Which of 14 crystals that contain copper has a minimum direct gap of 1.197 eV, within 0.040 eV? The minimum direct gap is calculated with PBEsol in Quantum ESPRESSO 7.5, one candidate at a time. For each candidate, the formation energy is available from earlier calculations, as listed here.

| candidate | structure | formation energy (eV/atom) |
|---|---|---|
| InCuBr4 | R-3m | -0.53 |
| YCu3Se3 | R-3 | -0.74 |
| BaCaCu4O4 | I-4m2 | -1.37 |
| CsCuSe2 | Cmcm | -0.54 |
| AlInCu2O4 | R-3m | -1.55 |
| Sr2CuAuO4 | C2/m | -1.65 |
| Cu6Br3N | Fm-3m | 0.24 |
| NaCu3S2 | C2/m | -0.44 |
| ScIn3Cu4O8 | P2/m | -1.48 |
| Cu3AgO2 | Cmce | -0.33 |
| CrCuSO | Pm | -0.83 |
| BaSrCu4O4 | I-4m2 | -1.38 |
| ScCuW2O8 | P2 | -2.27 |
| GaCuSi2O6 | C2/c | -2.19 |

Earlier calculations on crystals that contain copper show that the minimum direct gap mostly decreases as the formation energy increases. This rule, which we apply only to crystals that contain copper, guides the choice.

The first candidate is ScIn3Cu4O8, and its minimum direct gap comes out as 0.698 eV. The value falls short, which points to a crystal with a lower formation energy. For GaCuSi2O6 (formation energy -2.19 eV/atom) the calculation yields 2.208 eV. Drawing a straight line through the last two points, we expect the target near a formation energy of -1.71 eV/atom. The closest remaining candidate is Sr2CuAuO4, at -1.65 eV/atom, which yields 1.203 eV. This crystal meets the requirement, and we stop here after three runs.